We want to find the share of P replaced by As that brings the static permittivity of P3N5 (Imm2) to 11.1, within 0.2. The static permittivity is calculated with PBEsol, using VASP. Calculations can be run only at the following settings: 0, 33.3, 66.7 and 100 %.

Starting at 0 %, the calculation gives 10.3.

The starting setting sat at the edge of what is available, and the value it produced is too low. That leaves only settings on one side. Running 66.7 % next gives 13.1.

A straight line through the last two runs reaches the target at about 19 %. The nearest available setting is 33.3 %, which gives 11.2.

That is within the accepted range of the target, so the search finishes here.

All of the runs described above appear in the table below, listed in order of execution.

```
share replaced (%)  static relative permittivity
0                                           10.3
66.7                                        13.1
33.3                                        11.2
```